Which of 10 crystals that contain arsenic has an isotopically pure lattice thermal conductivity at 300 K of 5.88 W/(m K), within 0.70 W/(m K)? The isotopically pure lattice thermal conductivity at 300 K is calculated for one candidate at a time, with PET-OMAD-S in UPET. The Debye temperature of every candidate is known from earlier calculations. We list them below.

```json
[
  {"candidate": "Al6Sb2AsP3", "structure": "P3m1", "elastic Debye temperature (K)": 359.49},
  {"candidate": "In2BiAs", "structure": "I-42d", "elastic Debye temperature (K)": 172.95},
  {"candidate": "GaAlAs2", "structure": "P3m1", "elastic Debye temperature (K)": 329.40},
  {"candidate": "In6Sb2AsP3", "structure": "P3m1", "elastic Debye temperature (K)": 224.58},
  {"candidate": "Ga6Sb2AsP3", "structure": "P3m1", "elastic Debye temperature (K)": 307.63},
  {"candidate": "AlIn4As5", "structure": "R3m", "elastic Debye temperature (K)": 245.93},
  {"candidate": "GaAs", "structure": "Pa-3", "elastic Debye temperature (K)": 308.11},
  {"candidate": "InAs", "structure": "zinc blende", "elastic Debye temperature (K)": 236.92},
  {"candidate": "Ca2AsBr", "structure": "R-3m", "elastic Debye temperature (K)": 260.01},
  {"candidate": "Ga2In4As3P3", "structure": "P3m1", "elastic Debye temperature (K)": 274.18}
]
```

Among crystals that contain arsenic, a higher Debye temperature mostly goes with a higher isotopically pure lattice thermal conductivity at 300 K. This follows from earlier results and guides the search.

InAs is the first candidate. It gives 21.46 W/(m K). Since the value is too high, we move to a lower Debye temperature. The candidate is In2BiAs (172.95 K), which gives 3.25 W/(m K). The result is below the target. The next choice is In6Sb2AsP3, with a higher Debye temperature of 224.58 K. It gives 6.17 W/(m K). This is the crystal we were looking for. No more candidates are needed.